## Mean nearest-neighbour distance of CoPtO2 (R-3m) as a function of strain along [0001] under uniaxial stress

The strain along [0001] under uniaxial stress is sought at which CoPtO2 (R-3m) has a mean nearest-neighbour distance of 1.9186 Å, with a tolerance of 0.0010 Å. Calculations with PBEsol in Quantum ESPRESSO decide the question. Runs can be performed at 0, +1, +2 and +3 %, and at no other setting.

The first run, at 0 %, gives 1.9117 Å.

The current result is too low, and stretching a crystal usually moves its atoms apart. The search therefore moves to +1 %. Result: 1.9182 Å. The deviation from 1.9186 Å is within the tolerance. The search is complete after two runs.